## Finding the share of Y replaced by Pb that gives YS (rock salt) the wanted lattice parameter a

Let's find which share of Y replaced by Pb brings the lattice parameter a of YS (rock salt) to 5.5746 Å, within 0.0200 Å. The calculations use PBEsol in Quantum ESPRESSO. Runs exist for 0, 25, 50, 75 and 100 %. Those are the only settings we can pick from.

So first we try 0 %. That gives 5.4560 Å. So the opening run was at the edge of the range, and it gave too low a value. There is no room to go further out, which means every remaining candidate is on one side. We take 25 % next and get 5.5718 Å. This result is within the tolerance, which ends the search.